### Finding the share of Pb replaced by Sn at which Pb3SeS2 (I4/mmm) reaches a given density

The question was which share of Pb replaced by Sn gave Pb3SeS2 (I4/mmm) a density of 6.423 g/cm³, within 0.100 g/cm³. It was answered with calculations using PBEsol in VASP 6.6.1. The set of settings at which runs could be made was restricted to 0, 16.7, 66.7, 83.3 and 100 %.

The search began at 83.3 %, which gave 6.038 g/cm³. The value was below the target. Since one run gave no direction, a second run followed at 66.7 %, giving 6.448 g/cm³. This was within the tolerance of the target, and the search ended after two runs.